The target here is a volume per atom of 12.974 Å³ for Sr2NbVO6 (P4/mmm), accepted within 0.020 Å³. Runs at different values of the biaxial strain in the (001) plane are calculated with PET-OMat-S in UPET 0.3.1 until one meets it. Only the settings -2.25, -1.5, -0.75 and 0 % can be computed.

The first run, at 0 %, gives 13.116 Å³. A result that is too high can be corrected with a known relation, namely that stretching a crystal usually gives it more volume. Following it, the search continues at −1.5 %, which gives 12.823 Å³. The last two results define a straight line that reaches the target at about −0.73 %. Since the closest setting available is −0.75 %, the next run uses it and gives 12.967 Å³. This result is within the tolerance, so the search ends here.

All of the runs from the steps above are collected here in the order they were carried out.

| strain (%) | volume per atom (Å³) |
|---|---|
| 0 | 13.116 |
| −1.5 | 12.823 |
| −0.75 | 12.967 |